This study searches 11 crystals that contain palladium for a density of 11.011 g/cm³ within 0.200 g/cm³. Each candidate is evaluated in turn with PBEsol as implemented in the unnamed plane-wave code.

Known values of the mean atomic mass for all candidates are summarised as follows.

| candidate | mean atomic mass (u) |
|---|---|
| V2Pd3PtGe2 (Pm) | 95.2 |
| MnFe2Ni5Pd4 (Pmmm) | 73.8 |
| CePd2Si2 (I4/mmm) | 81.8 |
| BaPd4O8 (R-3m) | 53.2 |
| Pd2Pt2SiGe (P-6m2) | 117.3 |
| ZrPd7As2 (I4/mmm) | 98.6 |
| NiCuPd2Sn4 (C2/m) | 101.2 |
| Cu7Pd (Fm-3m) | 68.9 |
| NaGa8Pd (C2/m) | 68.7 |
| Ni7PdSi4Ge4 (Pm) | 57.5 |
| K4AuPd3Pb4 (C222) | 125.1 |

The choice of candidates is guided by the observation, from earlier results for crystals that contain palladium, that a higher mean atomic mass tends to coincide with a higher density.

The first candidate, Ni7PdSi4Ge4, gives a density of 7.443 g/cm³.

With the value too low, a higher mean atomic mass is sought, and V2Pd3PtGe2 (95.2 u) is selected. It returns 11.048 g/cm³.

This crystal therefore meets the criterion of 11.011 g/cm³, and the search concludes after two runs.